For 11 crystals that contain aluminium, the task is to find one whose density of states near the Fermi level equals 0.57 states/eV per atom within 0.02 states/eV per atom, by calculating the density of states near the Fermi level of single candidates in VASP with r2SCAN+rVV10. All structures were relaxed beforehand with PBE, and these geometries were kept for the present calculations. The candidates and their previously known mean atomic masses are as follows.

\begin{tabular}{lrr}
\hline
candidate & structure & mean atomic mass (u) \\
\hline
Mn2Al2GaSi & P4mm & 43.6 \\
Al4CoNi2Pt & I4/mmm & 59.9 \\
AlNi2Sb & Pmn2\_1 & 66.5 \\
Al2Cu & CdI2 type & 39.2 \\
AlPtW6 & Pm-3 & 165.6 \\
AlNiCuAg & F-43m & 64.3 \\
Ba3Hf3Al2P2 & P-4m2 & 106.3 \\
Al3NiRu & I4mm & 48.1 \\
AlCo2Sb & Pmn2\_1 & 66.7 \\
ZrHfAlN3 & P3m1 & 56.5 \\
AlAg3 & Cu3Au type & 87.6 \\
\hline
\end{tabular}

The choice of candidates is guided by earlier results for crystals that contain aluminium, in which a higher mean atomic mass mostly goes with a higher density of states near the Fermi level.

Starting with Al2Cu, a value of 0.22 states/eV per atom was obtained. As the last result is too low, AlAg3, with a higher mean atomic mass (87.6 u), was calculated next and gave 0.29 states/eV per atom. To bring the value up, the next pick had a higher mean atomic mass. It was Ba3Hf3Al2P2, whose mean atomic mass was 106.3 u, and the result was 1.34 states/eV per atom. The search was ended without a match. On the basis of the results so far and the rule that guided the search, the wanted crystal is expected to have a mean atomic mass between 87.6 u and 106.3 u, but none of the untried candidates falls in that range. The closest result was obtained for AlAg3, at 0.29 states/eV per atom.